**Selecting from crystals that contain cobalt by net spin moment per atom**

Out of 17 crystals that contain cobalt, one with a net spin moment per atom of 1.30 μB is sought, within 0.08 μB. Each candidate is calculated in turn with r2SCAN in VASP 6.6.1. The structures were relaxed with a different method, PBE, before these calculations. Previous calculations provide the density of states near the Fermi level for all candidates:

| candidate | structure | DOS within 0.2 eV of the Fermi level (states/eV per atom) |
|---|---|---|
| Ti3Co3Si2Ge | P-6 | 0.62 |
| GaCoW2 | Heusler | 0.95 |
| Fe2Co2N | P4/mmm | 0.70 |
| CoIrMo6 | Pm-3 | 0.97 |
| MnCoNi2 | Pmmm | 0.54 |
| Sr2MnCoO6 | Fm-3m | 0.45 |
| Al3Co2Cu | C2/m | 0.60 |
| Co3Cu2 | P3m1 | 0.63 |
| Fe3Co2Pt | Cmmm | 0.67 |
| La2HfCoO6 | Fm-3m | 0.52 |
| CaCo2As2 | I4/mmm | 0.47 |
| Cd3CoCu3Ag | P4mm | 0.30 |
| Hf2CoPt3Si4 | P-4m2 | 0.45 |
| CoW2Si | F-43m | 0.39 |
| Fe3Co2Ni | P4/mmm | 0.82 |
| Co2Mo | cubic Laves | 0.97 |
| Co2IrRu | C2/m | 1.11 |

For crystals that contain cobalt, earlier results show that the net spin moment per atom is mostly larger where the density of states near the Fermi level is higher. This helps in choosing which candidate to try.

First comes CoIrMo6, with a net spin moment per atom of 0.36 μB.

The result is below the target. A crystal with a higher density of states near the Fermi level is next, Co2IrRu at 1.11 states/eV per atom, and it gives 1.34 μB.

This crystal meets the target, which ends the search after two runs.